Calculations with r2SCAN+D3(BJ) in VASP 6.6.1 are used to find the share of Se replaced by S at which the band gap of InSe (C2/m) equals 1.524 eV within 0.002 eV. The choice is limited to 0, 25, 50, 75 and 100 %, since calculations are possible at these settings and at no others.

At 75 %, the first calculation gives 1.519 eV. The value is too low. One run gives no direction, so the next run is at 100 %, giving 1.523 eV. That result is within the tolerance, and the search stops after two runs.